### Search over biaxial strain in the (0001) plane for a wanted strain normal to the plane in EuAg5 (P6/mmm)

At which biaxial strain in the (0001) plane does the strain normal to the plane of EuAg5 (P6/mmm) reach 0.41 %, within 0.08 %? Answered by PBE calculations in VASP. Settings other than -1, -0.5, +0.5 and +1 % cannot be run.

Start at -1 %, giving 0.83 %. The value is too high. Since a crystal that is stretched in a plane usually gets thinner across it, the next setting is +0.5 %, which gives -0.42 %. A straight line through the last two results points to about -0.50 %. -0.5 % is the nearest setting and gives 0.42 %. The target of 0.41 % is met within tolerance, so the search stops here.